Among 8 crystals of space group Pna2_1 that contain nitrogen, we want the one that reaches a lattice parameter a of 5.260 Å, within 0.020 Å. We compute the lattice parameter a with PET-MAD-S 1.6 in UPET 0.3.1, one crystal after another. We already know the mean atomic mass of every candidate, so we list it here:

| candidate | mean atomic mass (u) |
|---|---|
| MgSiN2 | 20.10 |
| ScInN2 | 46.95 |
| ZnSnN2 | 53.03 |
| ZnGeN2 | 41.51 |
| ZnSiN2 | 30.37 |
| BeSiN2 | 16.28 |
| InAlN2 | 42.45 |
| MgGeN2 | 31.24 |

We lean on a trend from earlier results. In crystals of space group Pna2_1 that contain nitrogen, the ones with a higher mean atomic mass mostly show a larger lattice parameter a, and that tells us where to look.

1. We start with ScInN2, and its lattice parameter a comes out at 6.163 Å.
2. Since we're above the target, we try BeSiN2, with its lower mean atomic mass of 16.28 u. It gives 4.964 Å.
3. Fitting a straight line to the last two results, we land at a mean atomic mass of roughly 23.85 u. Among those left, MgSiN2 is closest with 20.10 u, and it gives 5.273 Å.

So this is the crystal we are looking for, and we stop after three runs.